For Sr2SnO4 (I4/mmm), we search for the biaxial strain in the (001) plane that brings the band gap to 5.235 eV, allowing a deviation of 0.030 eV. All runs use GLLB-SC in GPAW 26.7.0. Before these calculations, the structures were relaxed with a different method, r2SCAN. Only the following settings are available for runs: -2, -1, 0, +1 and +2 %.

A first calculation at 0 % yields 5.521 eV. The value is above the target. With only one run we do not yet know the direction, so we try -1 % and obtain 5.669 eV. The linear estimate from the last two runs is about +1.9 %. The nearest setting we can use is +2 %, and it yields 5.246 eV. We have reached the target of 5.235 eV within the tolerance, which ends the search.

Here is the full list of runs from this exercise, kept in the order of calculation.

```
strain (%)  band gap (eV)
0                   5.521
-1                  5.669
2                   5.246
```